## A target volume per atom among crystals of space group P6/mmm

Using RPBE in VASP, the volume per atom is calculated candidate by candidate until one of the 11 crystals of space group P6/mmm comes within 0.7 Å³ of 19.5 Å³.

Known values of mean atomic mass for all candidates are listed here.

```
candidate  mean atomic mass (u)
Ag                        107.9
Te                        127.6
Hf                        178.5
YSi2                       48.4
TiB2                       23.2
Tl                        204.4
Pd                        106.4
Ru                        101.1
Fe                         55.8
ScSi2                      33.7
Cu                         63.5
```

Earlier results for crystals of space group P6/mmm show that those with a higher mean atomic mass mostly have a larger volume per atom. This guides the choice of candidates.

The first candidate is Pd, and its volume per atom comes out as 16.1 Å³. The result falls short of the target. Moving to a higher mean atomic mass, the next candidate is Te (127.6 u), which gives 29.8 Å³. A linear estimate from the last two results gives a mean atomic mass of about 111.7 u. With 107.9 u, Ag is the closest of the remaining crystals, and it yields 19.1 Å³. The target of 19.5 Å³ is met by Ag, at 19.1 Å³, and the search ends after three runs.